### Looking through crystals of four elements for a target minimum direct gap

Finding which of the 13 crystals of four elements has a minimum direct gap of 3.483 eV, within 0.100 eV, meant calculating the candidates one after the other, which I did with PBEsol+D3 in SIESTA. Before these calculations, the structures were relaxed with PBE.

Below is a table of the candidates with their mean atomic mass, known in advance.

| candidate | structure | mean atomic mass (u) |
|---|---|---|
| Mg2GeSnN4 | Pc | 37 |
| CuBiSCl2 | Cmcm | 75 |
| La2AlTlO6 | P4/mmm | 61 |
| La2AlGaO6 | P4/mmm | 47 |
| Lu3CuTe2S3 | P-62m | 104 |
| MgZnGeO4 | I2_12_12_1 | 32 |
| Al3Ga2As2P3 | R3m | 46 |
| ZnCdTeSe | Pm | 96 |
| MgAl4CdO8 | F-43m | 27 |
| MgZn3Se2S2 | P3m1 | 55 |
| Si3GeSn2N8 | C2 | 36 |
| Na2Bi2TeS3 | Cm | 86 |
| MgCd2SeS2 | P3m1 | 65 |

Earlier results for crystals of four elements show that those with a higher mean atomic mass mostly have a smaller minimum direct gap, and I used this to guide the choice. The first candidate was Lu3CuTe2S3, with a minimum direct gap of 1.429 eV. That is too low, so next I took a crystal with a lower mean atomic mass: La2AlGaO6, whose mean atomic mass is 47 u. It gave 3.497 eV. This is therefore the crystal the search was meant to find, reached after two runs.